### A target formation energy among crystals that contain tungsten

The question is which of 11 crystals that contain tungsten has a formation energy of −0.340 eV/atom to within 0.030 eV/atom. The formation energy is obtained candidate by candidate from rev-vdW-DF2 calculations in VASP 6.6.1.

The mean atomic mass is already known for every candidate and is listed below:

```
candidate        mean atomic mass (u)
VWMo2S8 (Pmm2)                  56.93
WMoO4 (P-3m1)                   57.30
Zr3WTe8 (Imm2)                 123.19
WMoN2 (Pmm2)                    76.95
Ta3WTe7S (Pm)                  137.66
WSn2S6 (P-3m1)                  68.18
CrWTe4 (P-6m2)                 124.37
WMoS4 (P-3m1)                   68.01
W3SnSe8 (Imm2)                 108.50
NbWTeSe3 (P3m1)                106.88
HfWTe3S (P-3m1)                129.53
```

To decide which candidate to try, we rely on earlier results for crystals that contain tungsten, in which those with a higher mean atomic mass mostly also have a higher formation energy.

The first candidate is VWMo2S8, whose formation energy comes out at −1.019 eV/atom.

Since the result is below the target, we turn to a crystal with a higher mean atomic mass, namely NbWTeSe3 (106.88 u). It gives −0.578 eV/atom.

Taking the last two results as points on a straight line places the target at a mean atomic mass near 133.84 u. With 137.66 u, Ta3WTe7S is the nearest remaining candidate. It gives −0.320 eV/atom.

With −0.320 eV/atom, Ta3WTe7S meets the target of −0.340 eV/atom, and the search ends after three runs.